Calculations with optB88-vdW in SIESTA were run on one candidate at a time to find which of 16 crystals that contain tantalum had a formation energy of -3.18 eV/atom, within 0.10 eV/atom.

The candidates and their known mean atomic mass were as follows.

```json
[
  {"candidate": "TiTaN2", "structure": "Imm2", "mean atomic mass (u)": 64},
  {"candidate": "Ti2TaNbO8", "structure": "Immm", "mean atomic mass (u)": 41},
  {"candidate": "TaNbN2", "structure": "P-6m2", "mean atomic mass (u)": 75},
  {"candidate": "Ta5MoC6", "structure": "C2/m", "mean atomic mass (u)": 89},
  {"candidate": "TaNbV2O8", "structure": "C2/m", "mean atomic mass (u)": 42},
  {"candidate": "Ta2O5", "structure": "Cmmm", "mean atomic mass (u)": 63},
  {"candidate": "Ta2NbW3C5", "structure": "P1", "mean atomic mass (u)": 97},
  {"candidate": "LaScTa2O8", "structure": "Cm", "mean atomic mass (u)": 56},
  {"candidate": "TaCrN2", "structure": "Imm2", "mean atomic mass (u)": 65},
  {"candidate": "ZrTi2TaSi4", "structure": "Cmmm", "mean atomic mass (u)": 60},
  {"candidate": "Ta3Nb5", "structure": "Pmmm", "mean atomic mass (u)": 126},
  {"candidate": "BaTaO3", "structure": "cubic perovskite", "mean atomic mass (u)": 73},
  {"candidate": "TaNb4N5", "structure": "C2/m", "mean atomic mass (u)": 62},
  {"candidate": "TaMoN2", "structure": "Imm2", "mean atomic mass (u)": 76},
  {"candidate": "TaGaNi3Cu3", "structure": "Pmmm", "mean atomic mass (u)": 77},
  {"candidate": "KTa2AgS6", "structure": "Cmmm", "mean atomic mass (u)": 70}
]
```

The choice was guided by earlier results for crystals that contain tantalum: in most of them, a higher mean atomic mass came with a higher formation energy. For the first candidate, Ta5MoC6, the calculated formation energy was -0.61 eV/atom. The result was above the target, so the next candidate had a lower mean atomic mass. This was TaNbV2O8 (42 u), which gave -2.96 eV/atom. The value was too high. The search moved to a lower mean atomic mass with Ti2TaNbO8 (41 u), which gave -3.27 eV/atom. With a result within the tolerance around the target of -3.18 eV/atom, this crystal was taken as the match after three runs.